The aim is to find, among 14 crystals of four elements, a crystal with a cohesive energy of 4.114 eV/atom, accepted within 0.100 eV/atom. Each candidate is calculated separately with PBEsol, using VASP. Before these calculations, the structures had been relaxed with a different method, r2SCAN. For all candidates, the mean atomic mass is available before the search begins. The values are as follows.

```
candidate  structure  mean atomic mass (u)
ZnCdTeSe        Pmm2                  96.1
AgSiBO4          I-4                  30.1
K2BiSbO4          C2                  59.1
AgGeBO4          I-4                  36.5
Be2AlCuS4      I-42m                  29.6
Be2GaCuS4      I-42m                  34.9
BeAl2SiN4      I-42m                  18.4
ZnAlSbSe         R3m                  73.3
BeCdTeSe        Pmm2                  82.0
Ca2SiGeN4        I-4                  29.6
CaBiAsO6        P312                  46.7
Ba2SiGeN4        I-4                  53.9
AgCSN            R3m                  41.5
Sr2SiGeO6      Fm-3m                  37.2
```

Previous results for crystals of four elements point to a common trend, in which candidates with a higher mean atomic mass mostly have a lower cohesive energy. This trend is used to pick the next candidate. Starting with BeCdTeSe, the calculated cohesive energy is 3.198 eV/atom. Because the value is too low, the search turns to K2BiSbO4, which has a lower mean atomic mass (59.1 u). The calculation gives 4.150 eV/atom. The search is complete after two runs, because this crystal matches the target within the tolerance.